**Which of the crystals of space group R-3m has the minimum direct gap I am after**

I am searching 14 crystals of space group R-3m for a minimum direct gap of 3.01 eV, within 0.10 eV, calculating one candidate at a time with LDA in FLEUR. Geometries: relaxed earlier with r2SCAN+D3(BJ), then kept fixed for these calculations.

The mean atomic mass is already known for every candidate and is listed below.

```
candidate	mean atomic mass (u)
BTe	69.20
La2GeBr2	102.05
ZrS2	51.78
Bi2Se3	130.97
Sb2S3	67.94
Tl2O	141.59
BS	21.44
Bi2Te2Se	150.43
ZnBr2	75.06
ScHO2	19.49
Bi2S3	102.83
MgTe	75.95
CdBr2	90.74
ZnTe	96.49
```

Previous results for crystals of space group R-3m link a higher mean atomic mass with a smaller minimum direct gap in most cases, and I choose the next candidate with that in mind.

1. For Bi2Te2Se, the first candidate, the result is 0.18 eV.
2. That is too low, so next is a crystal with a lower mean atomic mass: BTe, at 69.20 u. It gives 2.37 eV.
3. The linear estimate from the last two results is a mean atomic mass of about 45.46 u. The closest remaining candidate is ZrS2, at 51.78 u, which gives 1.38 eV.
4. Against the rule of thumb, ZrS2 took the result further from the target, which shows the mean atomic mass is not all that matters. To bring the value up I chose ScHO2, whose mean atomic mass of 19.49 u is lower. Its result is 4.31 eV.
5. By a straight line through the last two points, the target lies at a mean atomic mass of about 33.82 u. Of the candidates left, BS is closest with 21.44 u. It gives 3.00 eV.

This is within tolerance, so the search ends here after five runs.